This search looks for the strain along [100] under uniaxial stress at which the density of ZrWMo2S8 (Pmm2) equals 5.546 g/cm³, with a tolerance of 0.007 g/cm³. The calculations are done with PBE+D3(BJ) in VASP. Runs can be performed at -2, -1, 0, +1 and +2 % and at no other settings.

The search begins at 0 %, which gives 5.508 g/cm³.

It is established that stretching a crystal usually lowers its density. With the value so far too low, the search continues at -1 %. The result is 5.544 g/cm³.

This is within the tolerance, and the search ends.